Which of 13 films with (11-20) faces has an ionisation energy of 4.72 eV, within 0.10 eV? We calculate the ionisation energy for one candidate at a time, using PBEsol in Quantum ESPRESSO 7.5. The relaxation of the structures was done beforehand, with PBE.

Below is the band gap of each candidate. These numbers are from earlier calculations.

| candidate | crystal structure | film | band gap (eV) |
|---|---|---|---|
| CdZnS2(11-20) | P3m1 | 8.0 Å | 2.022 |
| Al5B5As8P2(11-20) | – | 9 Å, P at the surface | 0.346 |
| PbSb2O6(11-20) | P-31m | 10.8 Å | 2.301 |
| ScInN2(11-20) | R-3m | 9.9 Å | 0.384 |
| GaAlN2(11-20) | P3m1 | 9.5 Å | 2.211 |
| TiSiC2(11-20) | R3m | 9.6 Å | 0.741 |
| Sr4HN2F(11-20) | – | 8 Å, H at the surface | 0.983 |
| ScAgS2(11-20) | R3m | 7.5 Å | 1.747 |
| ZrSiC2(11-20) | R3m | 9.9 Å | 0.747 |
| BeTe(11-20) | wurtzite | 8.0 Å | 2.356 |
| Li2ZnCdP2(11-20) | R3m | 6.3 Å | 0.857 |
| SnPbTeSe(11-20) | R3m | 4.5 Å | 1.143 |
| Al2PN(11-20) | P3m1 | 10.5 Å | 0.906 |

For films with (11-20) faces, earlier results show that the band gap and the ionisation energy mostly rise together. So a larger band gap points to a higher ionisation energy. I chose candidates with this in mind.

1. For GaAlN2(11-20), the first candidate, we get 5.88 eV.
2. That value is too high. We move to a smaller band gap and take ScAgS2(11-20), whose band gap is 1.747 eV. The result is 5.82 eV.
3. The value is too high, so the next crystal needs a smaller band gap. We try SnPbTeSe(11-20) (1.143 eV) and get 4.79 eV.

The value is close enough to 4.72 eV. This crystal is the answer.